**Search for a prescribed maximum zone-centre phonon frequency without LO shift among crystals that contain carbon**

The target is a maximum zone-centre phonon frequency without LO shift of 720.64 cm⁻¹ within 10.00 cm⁻¹. Candidates are 8 crystals that contain carbon, calculated successively with PET-OMat-S in UPET.

Each candidate's mean nearest-neighbour distance, taken from earlier calculations, is listed in the table.

| candidate | structure | mean nearest-neighbour distance (Å) |
|---|---|---|
| Zr3TaC4 | R-3m | 2.3058 |
| TiWC2 | P3m1 | 2.0596 |
| Si5Ge2C3 | R3m | 2.0880 |
| Ti3V3C2N4 | C2/m | 2.0402 |
| Si11GeC2 | R3m | 2.1727 |
| Ca3TeC | Pm-3m | 2.7213 |
| Sc6Cr2CN | Fm-3m | 2.4194 |
| Si7Ge3SnC5 | Pm | 2.0273 |

Earlier results show that crystals that contain carbon with a larger mean nearest-neighbour distance mostly have a lower maximum zone-centre phonon frequency without LO shift. The selection follows this trend.

The first candidate, Si5Ge2C3, gives 807.07 cm⁻¹. Since the value lies above the target, we turn to Si11GeC2, whose mean nearest-neighbour distance is larger at 2.1727 Å. It gives 727.63 cm⁻¹. The search stops here: this is the crystal sought.